Here the search runs over 12 crystals of two elements: the aim is a shear modulus of 32 GPa, within 3 GPa, and each candidate is calculated on its own with CHGNet 0.3.0 in the chgnet package.

For each candidate, the volume per atom has already been calculated. Those values are as follows.

```
candidate    structure  volume per atom (Å³)
HfCo2      cubic Laves                13.492
PtSi2             Pnnm                16.172
GeTe         rock salt                27.165
CuCl       zinc blende                19.686
TiO2            rutile                10.693
LaIn3       Cu3Au type                27.546
WSi2            P6_222                13.608
YSb          rock salt                30.017
Al2O3             R-3c                 8.767
ZnS           wurtzite                20.282
TaSi2           P6_222                14.665
GeO2          P4_12_12                15.183
```

The choice is guided by what earlier results show for crystals of two elements: those with a larger volume per atom mostly have a lower shear modulus. First up is PtSi2: its shear modulus comes out at 28 GPa. That is too low, so the next candidate should have a smaller volume per atom: GeO2, with 15.183 Å³. It gives 20 GPa. The result for GeO2 is further from the target than before, against the rule of thumb, which means the volume per atom does not tell the whole story. The search goes on regardless. To bring the value up, the next choice has a smaller volume per atom: HfCo2, at 13.492 Å³, giving 34 GPa. HfCo2 meets the target with 34 GPa, after three runs.